The density of LiAlS2 (R3m) depends on the share of S replaced by Se. We seek the setting that gives 3.24 g/cm³, within 0.06 g/cm³, using calculations with MACE-MPA-0 in MACE. Calculations are available only at the following settings: 0, 25, 75 and 100 %.

At 0 %, the initial run gives 2.03 g/cm³. The first run was placed at one end of the range of settings, and its result came out too low. Only settings on one side are left to try, so the search moves to 75 %, which gives 3.06 g/cm³. Since the last step moved toward the target without reaching it, we continue to 100 %, where the result is 3.36 g/cm³. No available setting meets the target of 3.24 g/cm³. It lies between the results for the neighbouring settings 75 % and 100 %, but both fall outside the tolerance. The nearest result is that for 100 %, namely 3.36 g/cm³, and linear interpolation places the target at about 90 %.